The question here is at which biaxial strain in the (001) plane the mean nearest-neighbour distance of CoCuSi2 (Pmc2_1) reaches 2.2805 Å, to within 0.0006 Å. We answer it with PBEsol calculations in the unnamed plane-wave code. Only the settings -1, 0, +1 and +2 % are available for runs.

We start at +2 %, which gives 2.2846 Å. The value so far is too high. Since stretching a crystal usually moves its atoms apart, the next run moves to +1 %, which gives 2.2802 Å. The result lies within the tolerance, which ends the search after two runs. Between the runs, the value would be exactly 2.2805 Å at about +1.07 %, by interpolation.